# Data for MoS2 (P6_3/mmc): band gap against biaxial strain in the (0001) plane

The biaxial strain in the (0001) plane at which the band gap of MoS2 (P6_3/mmc) comes to 0.799 eV, within 0.010 eV, is sought. Calculations were performed with LDA in PySCF 2.15.1. The geometries were taken from an earlier relaxation with PBE+D3(BJ). No settings other than -4.5, -3, -1.5 and 0 % were considered in the calculations.

The first run, at -1.5 %, gives 0.771 eV.

The value is too low. Since one run does not show which way to go, a second run is made at 0 %. It gives 0.739 eV.

A linear estimate through the last two results gives about -2.8 %. The closest available setting, -3 %, is used next and yields 0.820 eV.

Between the neighbouring settings -3 % and -1.5 % the result passes through the target 0.799 eV, but neither setting gives a value within the tolerance. A straight line through the two results meets the target at about -2.4 %. The closer setting is -3 %, with 0.820 eV.

A complete record of the runs, arranged in the order in which they were made, is given in the table below.

| strain (%) | band gap (eV) |
|---|---|
| -1.5 | 0.771 |
| 0 | 0.739 |
| -3 | 0.820 |